The task is to find, among 15 crystals of three elements, the one with a density of 5.7 g/cm³ within 0.3 g/cm³. Calculations with SevenNet-l3i5 in SevenNet treat the candidates one by one.

Below, the table shows the mean atomic mass of each candidate, available beforehand.

```
candidate,mean atomic mass (u)
LaNiPt4 (Cmmm),163
AlGa2Sb3 (P3m1),89
CoNi2Cu2 (R3m),61
Zn3CdO4 (P-43m),47
La2MgO4 (I4/mmm),52
YTiO3 (R-3c),37
Mg2Hf3O8 (P6_3mc),55
AlW4S8 (F-43m),78
GaAlAs2 (Pmn2_1),62
Ir3Sn2S2 (R-3m),125
FeRu2Bi (Heusler),117
Hf2SnO6 (P-3m1),64
HfTiSi4 (Amm2),56
ZrHfN2 (C2/m),74
LuTaO4 (Pmn2_1),70
```

In earlier results for crystals of three elements, the density is mostly higher when the mean atomic mass is higher. The candidates are chosen with this in mind.

The first candidate is Mg2Hf3O8. Its density is 7.2 g/cm³. Since the value lies above the target, the search picks YTiO3, whose mean atomic mass of 37 u is lower. It gives 5.2 g/cm³. A straight line through the last two results puts the target at a mean atomic mass of about 42 u. Among the remaining candidates, Zn3CdO4 comes nearest (47 u) and gives 5.7 g/cm³. This crystal is the one the search looks for, so the search stops here.